### Matching a target mean nearest-neighbour distance within crystals that contain germanium

I search 14 crystals that contain germanium for a mean nearest-neighbour distance of 2.5793 Å ± 0.0300 Å, calculating one candidate after another with r2SCAN+rVV10 in VASP 6.6.1.

For guidance, here is the mean atomic mass of each candidate, known beforehand.

\begin{tabular}{lrr}
\hline
candidate & structure & mean atomic mass (u) \\
\hline
Ge4Se3S & Pm & 69.9 \\
Ti2NiPtGe2 & P-4m2 & 82.5 \\
Mg2CdGeS4 & Cm & 45.2 \\
Sc2Ge3Te4Se2 & R3m & 88.7 \\
GeSnS4 & P-3m1 & 53.3 \\
GeSb2Te2Se2 & R3m & 104.2 \\
SiGe3 & C2/m & 61.5 \\
GeC & P3m1 & 42.3 \\
Ge4TeSe3 & P2\_1/m & 81.9 \\
In2Ge2Te5 & P-3m1 & 112.5 \\
GeTeSe & P-3m1 & 93.1 \\
Zr3Ge2Pb3C4 & P3m1 & 90.7 \\
Ge2SeS & Pm & 64.1 \\
GeSnO2 & P4mm & 55.8 \\
\hline
\end{tabular}

Among crystals that contain germanium, a higher mean atomic mass has mostly gone with a larger mean nearest-neighbour distance in earlier results. This guides which candidate I try next.

First, Sc2Ge3Te4Se2: 2.7575 Å.

That is too high, so I turn to a crystal with a lower mean atomic mass: Ge4Se3S, at 69.9 u. It gives 2.5090 Å.

A linear estimate places the target at about 75.2 u in mean atomic mass. Among the remaining crystals, Ge4TeSe3 (81.9 u) is nearest. Its result is 2.5754 Å.

This crystal fits the requirement. Search complete.